Candidates for a target transverse speed of sound among crystals that contain gallium

This section searches 10 crystals that contain gallium for one with a transverse speed of sound of 3.574 km/s to within 0.100 km/s, calculating the transverse speed of sound of each candidate in turn with PBEsol+D3 in SIESTA.

The mean nearest-neighbour distance of each candidate, known from earlier calculations, is listed below.

```
candidate           mean nearest-neighbour distance (Å)
GaAlN2 (P3m1)                                    1.9066
GaP (zinc blende)                                2.3585
GaN (zinc blende)                                1.9468
ZnGa2O4 (spinel)                                 1.9748
GaSb (zinc blende)                               2.6479
AlGaTl2Se4 (I-42m)                               2.6267
GaAlSb2 (P3m1)                                   2.6546
MgGaInSe4 (R3m)                                  2.5334
GaTlSe2 (I4/mcm)                                 2.6448
AlGaIn2O6 (P-6m2)                                1.9663
```

Trend for crystals that contain gallium from earlier results: larger mean nearest-neighbour distance, mostly lower transverse speed of sound. The search follows this trend. The first candidate is MgGaInSe4. Its transverse speed of sound comes out as 1.466 km/s. Below target, so the next choice is GaAlN2, with a smaller mean nearest-neighbour distance of 1.9066 Å. It yields 4.868 km/s. This is too high, so a crystal with a larger mean nearest-neighbour distance is next: GaP, with a mean nearest-neighbour distance of 2.3585 Å. It gives 3.463 km/s. Since the result falls short of the target, the search turns to ZnGa2O4, whose mean nearest-neighbour distance is smaller, at 1.9748 Å. Its result is 3.630 km/s. This meets the target within the tolerance, and the search among the crystals ends here.